LiAsO3 (R-3): adjusting biaxial strain in the (0001) plane to reach a given minimum direct gap

At what biaxial strain in the (0001) plane does the minimum direct gap of LiAsO3 (R-3) reach 6.12 eV, within 0.05 eV? We answer this with HSE06@PBE calculations in GPAW. All structures were relaxed with PBEsol before these calculations. Only -1.6, -0.8, 0, +0.8 and +1.6 % can be used as settings for the runs.

The first run, at +0.8 %, gives 5.44 eV. Too low, but a single run gives no direction, so we added a run at 0 %. It gives 5.69 eV.

A straight line through the last two runs reaches the target at about -1.38 %. The nearest available setting is -1.6 %, which gives 6.11 eV. Close enough to 6.12 eV, so the search is complete.